A band gap of 5.784 eV, within 0.010 eV, is targeted for SF6 (Im-3m) by varying the pressure. All runs were made in VASP with rev-vdW-DF2. Calculations can be carried out at 0, 2, 4, 6 and 8 GPa only.

The initial run was done at 0 GPa and yields 5.709 eV.

The first run was made at an extreme of the available settings, and its result was too low. Only settings on one side therefore remain, so 2 GPa was tried next. This gave 5.734 eV.

A straight line through the last two runs reaches the target at about 6.0 GPa. The nearest available setting is 6 GPa, which gives 5.863 eV.

From a straight line through the two most recent results, the target should be met near 3.6 GPa. The run was made at 4 GPa, the nearest possible setting, giving 5.791 eV.

With this, the tolerance is satisfied and the search was stopped.